The strain along [100] under uniaxial stress at which Zr2Nb3C2N3 (Cm) reaches a target density

We determine the strain along [100] under uniaxial stress at which Zr2Nb3C2N3 (Cm) has a density of 7.59 g/cm³. The tolerance is 0.01 g/cm³. Calculations use PBEsol as implemented in the unnamed code. Calculations are available only at 0, +1.5, +3 and +4.5 %.

We start at +3 %. This gives 7.64 g/cm³.

The result to date is too high. The next step follows from the fact that stretching a crystal usually lowers its density. Setting +4.5 % gives 7.59 g/cm³.

With this result inside the tolerance, the search stops.